We now ask which of 11 crystals that contain selenium has an effective electron mass of 0.293 mₑ, within 0.020 mₑ. The effective electron mass is calculated with LDA in GPAW, one candidate at a time. The crystal structures used here had been relaxed beforehand with r2SCAN. The following table gives the band gap for each candidate, as obtained in earlier calculations.

| candidate | structure | band gap (eV) |
|---|---|---|
| Na2H6SeSO10 | P1 | 4.03 |
| Mg2GaCuSe4 | I-42m | 0.89 |
| Ge3Sb2Te3Se2S | Cm | 0.38 |
| HgPb3Se2S2 | Cm | 0.36 |
| BeCd2SeS2 | Imm2 | 1.32 |
| Mg3Zn3SeS5 | P3m1 | 1.63 |
| LuAlGa2Se6 | R3 | 0.36 |
| Be4Se3O | P-43m | 1.74 |
| Sc2GaInSe6 | R3 | 0.90 |
| ZnPb3Se2S2 | P3m1 | 0.93 |
| ZnCd3Se4 | Pm | 0.38 |

Earlier results for crystals that contain selenium show that those with a larger band gap mostly have a larger effective electron mass. We use this to guide the choice of candidates. For Be4Se3O, the first crystal we calculate, the effective electron mass is 0.430 mₑ. That lies above the target, so we look for a smaller band gap. The choice is ZnPb3Se2S2, whose band gap is 0.93 eV, and the result is 0.481 mₑ. The calculation for ZnPb3Se2S2 moved away from the target. This shows that the band gap is not the only thing that counts, and we continue. We are above the target, and a crystal with a smaller band gap comes next: HgPb3Se2S2, at 0.36 eV. Its result is 0.283 mₑ. So HgPb3Se2S2 is the crystal we were looking for, with a value of 0.283 mₑ. It took three runs to find it.